## Selecting one of the sheets that contain sulfur by its electron affinity

Which of 15 sheets that contain sulfur has an electron affinity of 3.95 eV, within 0.08 eV? The electron affinity is calculated for one candidate at a time, with r2SCAN in GPAW 26.7.0. All structures were first relaxed with PBE+D3(BJ). The values were then calculated on these structures. Earlier calculations give the band gap of each candidate. The table below lists them.

```
candidate                          form  band gap (eV)
Ga2SeS                         2 layers           2.18
WTeS                           2 layers           0.55
PtSnS4                         2 layers           1.44
PtSnSe2S2                  single layer           1.44
InS        turned 180°, S over a hollow           1.73
MoS2                       single layer           1.88
NbS2Cl2                        2 layers           1.74
As2S3                          2 layers           2.22
GaS                            4 layers           2.02
Hf2TiS6                        2 layers           0.76
WS2                            2 layers           1.50
Bi2Te2S                        2 layers           0.80
TiSnS4                         3 layers           0.19
ZrHfS4                         2 layers           1.35
HfTeS                      single layer           0.28
```

Earlier results for sheets that contain sulfur suggest a rule. A larger band gap mostly comes with a smaller electron affinity. Candidates were chosen with this in mind.

The first calculation, for NbS2Cl2, gives 4.04 eV.

This is too high. A crystal with a larger band gap is next. This is MoS2, with a band gap of 1.88 eV. It gives 4.26 eV.

The value for MoS2 moved away from the target, against expectation. The band gap is therefore not the whole story. The search goes on. As the last result is too high, Ga2SeS, with a larger band gap (2.18 eV), was calculated next and gave 3.68 eV.

By a linear estimate, the target lies at a band gap of about 2.04 eV. The nearest candidate left is GaS (2.02 eV). It gives 3.94 eV.

This crystal is therefore the one sought.